This exercise looks for a surface energy of 0.29 J/m², within 0.02 J/m², among 16 films with (11-20) faces that contain selenium. Candidates are run one after the other with MACE-MPA-0+D3(BJ) in MACE.

Previous calculations provide the mean nearest-neighbour distance of each candidate. The table lists them.

```
candidate	crystal structure	film	mean nearest-neighbour distance (Å)
Mg4Te3Se(11-20)	P3m1	9.0 Å	2.661
MgZnSe2(11-20)	P3m1	4.1 Å	2.422
Mg3Se2S(11-20)	P3m1	6.2 Å	2.453
MgCd4Te2Se3(11-20)	R3m	6.6 Å	2.640
Cd3Hg2SeS4(11-20)	R3m	6.4 Å	2.526
CdPbSeS(11-20)	R3m	6.1 Å	2.619
ZnAl4As4Se(11-20)	R3m	6.0 Å	2.414
ZnSe(11-20)	R3m	10.0 Å	2.418
MgCdSe2(11-20)	R3m	8.5 Å	2.555
ZnHgSeS(11-20)	P3m1	4.1 Å	2.380
MnCdSe2(11-20)	R3m	6.4 Å	2.523
CdHgTeSe(11-20)	R3m	9.1 Å	2.686
HgCdSe2(11-20)	P3m1	6.6 Å	2.629
Cd2TeSe(11-20)	R3m	9.1 Å	2.673
Gd2SeO2(11-20)	P-3m1	5.8 Å	2.374
MgZnSeS(11-20)	P3m1	4.0 Å	2.338
```

Earlier results for films with (11-20) faces that contain selenium show that those with a larger mean nearest-neighbour distance mostly have a lower surface energy. This guides the choice of the next candidate.

The first candidate is MgCdSe2(11-20). Its surface energy comes out as 0.53 J/m².

The result exceeds the target. We pick a crystal with a larger mean nearest-neighbour distance, Mg4Te3Se(11-20) at 2.661 Å, and obtain 0.45 J/m².

Since the value is above the target, the next choice is CdHgTeSe(11-20), whose mean nearest-neighbour distance is larger at 2.686 Å. The result is 0.30 J/m².

With this result the target of 0.29 J/m² is met, and the search among the crystals is complete.